Candidate search for a specified density among crystals of space group P-43m

Among 12 crystals of space group P-43m, a crystal with a density of 2.6 g/cm³, within 0.2 g/cm³, was sought. Candidates were calculated one after another using PBE in the unnamed plane-wave code. The table below gives the known mean atomic mass of each candidate.

| candidate | mean atomic mass (u) |
|---|---|
| ZrSi7 | 36 |
| Al3BP4 | 27 |
| SbP3S4 | 43 |
| CdCu3O4 | 46 |
| In4Sb3As | 112 |
| Mg3CdSe4 | 63 |
| Ta4O | 148 |
| HfTe4 | 138 |
| ScIn4 | 101 |
| Hg4S3O | 114 |
| HfSi7 | 47 |
| Ga4P | 62 |

Candidates were picked using a trend seen in earlier results for crystals of space group P-43m, where those with a higher mean atomic mass mostly showed a higher density. The first candidate was ScIn4, with a density of 5.2 g/cm³. The result was above the target, so the next candidate had a lower mean atomic mass. This was Mg3CdSe4 (63 u), which gave 3.8 g/cm³. The last two results, joined by a straight line, suggested a mean atomic mass of about 30 u. The next run was therefore for Al3BP4, at 27 u, and gave 2.4 g/cm³. The tolerance was met with this crystal, and the search ended.